The question is at which biaxial strain in the (010) plane the minimum optical phonon frequency of BaPI (Cc) reaches 30.5 cm⁻¹, within 0.7 cm⁻¹. I approached it with PET-OMat-S calculations in UPET 0.3.1. Runs are possible at 0, +0.8, +1.6 and +2.4 % and at no other settings.

At +1.6 %, the calculation gives 26.2 cm⁻¹. Too low, but with only one run the direction is unknown. A run at +0.8 % gave 30.5 cm⁻¹. That is close enough to the target of 30.5 cm⁻¹, and the search concludes after two runs.